For ScInW2O8 (P-3m1), the task is to tune the pressure until the minimum direct gap is 2.19 eV, within 0.04 eV. Each setting is calculated with PBEsol in VASP. We can run the calculation at 0, 2, 4, 6 and 8 GPa, but not at settings between these values.

A first run at 0 GPa yields 3.18 eV. The first run already used the setting at the end of the range, and its value came out too high. Only settings on one side remain, so the next run used 4 GPa, which gave 2.50 eV. A linear estimate from the two most recent runs gives about 5.8 GPa. The nearest available setting is 6 GPa, which yields 2.29 eV. We are closer but not there yet, so we continued in the same direction to 8 GPa. It gives 2.11 eV. The target of 2.19 eV lies between the results for 6 GPa and 8 GPa, which are neighbouring settings, but neither result falls within the tolerance. The closest is 8 GPa, at 2.11 eV. A straight line between the two results reaches the target at about 7.1 GPa.

The runs described so far are summarised below, in the order in which we made them.

\begin{tabular}{lr}
\hline
pressure (GPa) & minimum direct gap (eV) \\
\hline
0 & 3.18 \\
4 & 2.50 \\
6 & 2.29 \\
8 & 2.11 \\
\hline
\end{tabular}